The question here is which biaxial strain in the (010) plane sets the strain normal to the plane of TiSiO4 (Cmmm) to 0.30 %, within 0.03 %, and we answer it with PBE calculations in VASP 6.6.1. Only the settings -1.6, -0.8, +0.8 and +1.6 % are open to calculation.

At +0.8 %, the first run yields −0.14 %.

So far the result is too low, and a crystal that is stretched in a plane usually gets thinner across it. The search therefore continues with −1.6 % and obtains 0.30 %. The value falls within the tolerance, and the search concludes here.